**Which of the crystals of space group Immm has the wanted maximum zone-centre phonon frequency without LO shift**

This search goes through 8 crystals of space group Immm to find one with a maximum zone-centre phonon frequency without LO shift of 228.7 cm⁻¹, within 10.0 cm⁻¹. Candidates are calculated one by one with PET-OMat-S, using UPET 0.3.1.

Each candidate's bulk modulus is known from earlier calculations. The values are:

```json
[
  {"candidate": "Co2Cu3", "bulk modulus (GPa)": 160.84},
  {"candidate": "Hf4NbN5", "bulk modulus (GPa)": 260.74},
  {"candidate": "Co2PtGe6", "bulk modulus (GPa)": 118.24},
  {"candidate": "TiVSi2", "bulk modulus (GPa)": 149.08},
  {"candidate": "TiNb2C3", "bulk modulus (GPa)": 277.98},
  {"candidate": "Ti3CN2", "bulk modulus (GPa)": 254.55},
  {"candidate": "Zr4NbN5", "bulk modulus (GPa)": 249.22},
  {"candidate": "Ti4NbN5", "bulk modulus (GPa)": 277.13}
]
```

The choice is guided by earlier results for crystals of space group Immm. In these, the crystals with a higher bulk modulus mostly also have a higher maximum zone-centre phonon frequency without LO shift.

First, TiNb2C3 is calculated. The result is a maximum zone-centre phonon frequency without LO shift of 617.8 cm⁻¹.

The value exceeds the target, so a crystal with a lower bulk modulus comes next. For Co2PtGe6, with 118.24 GPa, the result is 235.4 cm⁻¹.

No further crystals need to be checked, because this result is within the tolerance. This crystal is the one that was looked for.